The target is a volume per atom of 14.578 Å³ for NiPtGe (Pm), with a tolerance of 0.001 Å³. We vary the biaxial strain in the (010) plane and calculate each setting with PBE in SIESTA 5.4.2. Only the settings -1.6, -0.8, 0, +0.8 and +1.6 % can be computed, and the search is restricted to these values.

We start at +1.6 % and obtain 14.581 Å³.

The result so far is too high, and stretching a crystal usually gives it more volume. On that basis the search continues with +0.8 %, which returns 14.578 Å³.

This meets the target of 14.578 Å³ within the tolerance, so no further runs are needed.